## Which strain along [100] under uniaxial stress gives ScInN2 (Cm) the density I want

To find the strain along [100] under uniaxial stress at which the density of ScInN2 (Cm) comes to 6.62 g/cm³, give or take 0.01 g/cm³, I did a series of PET-OMAD-S runs in UPET. The only settings available for runs are -3.6, -2.4, -1.2 and 0 %.

At -1.2 % the result is 6.59 g/cm³.
The result so far is too low. Since stretching a crystal usually lowers its density, I moved to -2.4 %, which gives 6.63 g/cm³.
This lies within the tolerance, which ends the search after two runs.